Finding the biaxial strain in the (0001) plane that gives Cs4TaBiCl12 (R-3m) a target strain normal to the plane

At which biaxial strain in the (0001) plane does the strain normal to the plane of Cs4TaBiCl12 (R-3m) reach -0.4 %, within 0.1 %? We answer this with PBE calculations in the unnamed code. We can only run the calculation at the following settings: -1, -0.5, +0.5 and +1 %.

We start at -1 % and obtain 0.9 %. So far the result is too high. We know that a crystal that is stretched in a plane usually gets thinner across it, and this tells us which side to move to. The next setting is +0.5 %, and it gives -0.4 %. That is within the tolerance, and the search ends here.